The task is to find the biaxial strain in the (001) plane that brings the band gap of ZrHf3O8 (I-42m) to 5.30 eV, within 0.01 eV, with LAK calculations in VASP 6.6.1. Before these calculations, the structures were relaxed with r2SCAN. Runs could be performed at -2, -1, 0, +1 and +2 % and at no other settings.

A first calculation at 0 % gives 5.18 eV. With the value too low and only one run so far, a second run at -1 % is needed. It yields 5.26 eV. The step moved toward the target without reaching it. Going further, to -2 %, gives 5.32 eV. Between the neighbouring settings -2 % and -1 % the value passes through the target of 5.30 eV, but neither result is within the tolerance. Of the two, -2 % comes closest, with 5.32 eV. Interpolating linearly, the target would be reached near -1.7 %.